### Searching crystals that contain zinc for a target band gap

Which of 12 crystals that contain zinc has a band gap of 1.568 eV, within 0.100 eV? The band gap is calculated with PBE in VASP for one candidate at a time. The crystal structures used in these calculations had previously been relaxed with r2SCAN.

Each candidate's mean atomic mass is known in advance and appears in the following table.

| candidate | structure | mean atomic mass (u) |
|---|---|---|
| Zn4AsPH2O10 | P1 | 29.4 |
| Mg4ZnO5 | C2/m | 24.3 |
| Zn2PHO5 | P-1 | 27.0 |
| MgZn2O3 | I4/mmm | 33.8 |
| TiZnCu2Se4 | I-42m | 69.5 |
| Mg2ZnCdSe4 | P4/mmm | 67.8 |
| Zn2SiSnN4 | Pc | 41.7 |
| ZnAlGaO4 | Imma | 32.3 |
| Zn2Pb3Te4Se | C2/m | 134.2 |
| ZnAg2SnS4 | Pmn2_1 | 66.0 |
| ZnIn2Se4 | Aem2 | 87.3 |
| ZnCdSnO3 | Pmm2 | 57.4 |

For crystals that contain zinc, earlier results indicate that the mean atomic mass and the band gap mostly move in opposite directions: a higher mean atomic mass tends to accompany a smaller value of band gap. The choice of candidates follows this.

1. First, ZnIn2Se4 is calculated, giving a band gap of 0.974 eV.
2. This result is too low, so the next candidate has a lower mean atomic mass: TiZnCu2Se4, with 69.5 u. It gives 0.403 eV.
3. The calculation for TiZnCu2Se4 did not bring the result closer to the target, which shows that factors other than the mean atomic mass play a part. The search goes on. Because the result is too low, Zn2SiSnN4 is calculated next. Its mean atomic mass of 41.7 u is lower, and it yields 1.588 eV.

This crystal fulfils the condition, which concludes the search.